This search looks among 14 crystals of four elements for a Young's modulus of 100.3 GPa within 8.0 GPa. Candidates are taken one by one, and each is calculated with PBE in the unnamed code.

The table below gives the mean nearest-neighbour distance for each candidate, taken from earlier calculations.

```json
[
  {"candidate": "YAlInN3", "structure": "P3m1", "mean nearest-neighbour distance (Å)": 2.26},
  {"candidate": "CdPb2Te2Se", "structure": "P-3m1", "mean nearest-neighbour distance (Å)": 3.09},
  {"candidate": "Ga4Sb2AsP", "structure": "Pm", "mean nearest-neighbour distance (Å)": 2.50},
  {"candidate": "BaNb2PbO6", "structure": "P4/mmm", "mean nearest-neighbour distance (Å)": 2.22},
  {"candidate": "SrCaTa2O6", "structure": "P4/mmm", "mean nearest-neighbour distance (Å)": 2.18},
  {"candidate": "TiTa2NbC4", "structure": "R3m", "mean nearest-neighbour distance (Å)": 2.21},
  {"candidate": "Mg6BiSbAs2", "structure": "Fmm2", "mean nearest-neighbour distance (Å)": 2.76},
  {"candidate": "Sb4Te4SeS", "structure": "Pm", "mean nearest-neighbour distance (Å)": 2.83},
  {"candidate": "YScAlN3", "structure": "C2/c", "mean nearest-neighbour distance (Å)": 2.15},
  {"candidate": "ZnHg2TeS2", "structure": "Imm2", "mean nearest-neighbour distance (Å)": 2.49},
  {"candidate": "CdSnPb4Te6", "structure": "P-3m1", "mean nearest-neighbour distance (Å)": 3.21},
  {"candidate": "Ga3InAs2P2", "structure": "Fmm2", "mean nearest-neighbour distance (Å)": 2.44},
  {"candidate": "KSn2BiO6", "structure": "Fm-3m", "mean nearest-neighbour distance (Å)": 2.22},
  {"candidate": "MgZn2Cd3O6", "structure": "P3m1", "mean nearest-neighbour distance (Å)": 2.04}
]
```

Earlier results for crystals of four elements show that those with a larger mean nearest-neighbour distance mostly have a lower Young's modulus, and we use this to guide the choice.

Starting with Mg6BiSbAs2, we obtain 48.2 GPa. The value is too low. Ga4Sb2AsP, whose mean nearest-neighbour distance is smaller at 2.50 Å, comes next and gives 85.2 GPa. From a straight line through the two most recent results, the target corresponds to a mean nearest-neighbour distance of about 2.39 Å. The closest remaining crystal is Ga3InAs2P2 (2.44 Å), with a result of 99.3 GPa. This matches the target of 100.3 GPa within the tolerance, so this crystal is the one we were looking for, found after three runs.